# A target density among crystals that contain silicon

Calculations with PBE in VASP 6.6.1 are used to find which of 12 crystals that contain silicon has a density of 3.42 g/cm³, within 0.20 g/cm³. They are made for one candidate at a time.

The table below gives the mean atomic mass of each candidate, which is known beforehand.

| candidate | mean atomic mass (u) |
|---|---|
| TiTa3Si8 (P1) | 68 |
| GaSiP (P4/nmm) | 43 |
| Ti2SiSe2 (I4/mmm) | 56 |
| ScSi2 (P6/mmm) | 34 |
| HfSiF (P6_3mc) | 75 |
| SiO2 (P4_2/mnm) | 20 |
| Si5C (Pmmm) | 25 |
| SiC5 (P-6m2) | 15 |
| Mo5Si (Cmmm) | 85 |
| Ti3PdSi (P-6m2) | 56 |
| SiC2 (Fmmm) | 17 |
| Si3Se2 (Pm-3m) | 48 |

Earlier results for crystals that contain silicon show that those with a higher mean atomic mass mostly have a higher density. This guides the choice of the next candidate. First we calculate SiO2, which gives 4.14 g/cm³. Too high. Following the rule of thumb, we choose SiC5, whose mean atomic mass of 15 u is lower, and find 3.33 g/cm³. The result meets the target of 3.42 g/cm³ within the tolerance, and this crystal is the one sought.